Finding a target formation energy among crystals that contain hafnium

Question: which of these 11 crystals that contain hafnium reaches a formation energy of -1.7400 eV/atom, within 0.0400 eV/atom? We answer it with rVV10 in VASP, one candidate per run.

We already know the mean atomic mass of all candidates. The table gives it.

```
candidate	structure	mean atomic mass (u)
HfNiPbO4	I4mm	73
HfTiSe6	Pm	88
Hf2TaNbN4	Pmm2	86
ZrHfN2	R3m	74
HfCuGe2O5	P3m1	52
HfTeS	P3m1	113
Hf2SeS3	Cm	89
HfVSe4	P-3m1	91
HfVPd3Te10	Cm	122
Hf3WTe3Se5	P3m1	125
HfCdGe2O5	P3m1	57
```

Earlier results for crystals that contain hafnium show a pattern. Those with a higher mean atomic mass mostly have a higher formation energy. This guides our choice.

The first candidate is HfVPd3Te10. The calculation gives -0.3200 eV/atom.

The value is above the target. So the next crystal should have a lower mean atomic mass. HfCdGe2O5 has 57 u, and it gives -1.7347 eV/atom.

This is the crystal we were looking for.